To locate the biaxial strain in the (001) plane giving a minimum direct gap of 1.76 eV (within 0.01 eV) for Al2GaInAs3P (Pm), a series of HSE06@PBE calculations was run in GPAW. The geometries used here were taken from earlier relaxations with PBEsol. The grid of settings comprised 0, +0.5, +1 and +1.5 % only.

The initial setting was 0 %, giving 1.83 eV. A value that was too high came from the first run, which used an extreme setting. The remaining settings all lay on one side, so +0.5 % was taken next, with a result of 1.81 eV. The straight line through the previous two runs crossed the target at about +1.75 %. At +1.5 %, the setting nearest to this, the value was 1.72 eV. A straight line through the last two runs reached the target at about +1.06 %. The nearest available setting was +1 %, which gave 1.79 eV. No setting met the tolerance. The target of 1.76 eV lay between the results for +1 % and +1.5 %, which are neighbouring settings, but neither result was close enough. The closer one was +1 %, with 1.79 eV. Linear interpolation between the two results placed the target at about +1.21 %.